Goal: find the pressure that brings the lattice parameter c of HgI (I4/mmm) to 11.840 Å, give or take 0.002 Å. Method: rev-vdW-DF2, code: VASP 6.6.1. Calculations can be done at 0, 0.5, 1 and 2 GPa, and at no other setting.

The first run, at 0 GPa, gives 11.852 Å.

The value so far is too high. Since pressure usually shortens the lattice parameters, the next setting to try is 1 GPa, which gives 11.830 Å.

Drawing a straight line through the last two points puts the target near 0.55 GPa. So we go to 0.5 GPa, which gives 11.841 Å.

The result lies within the tolerance, and we stop the search at this point.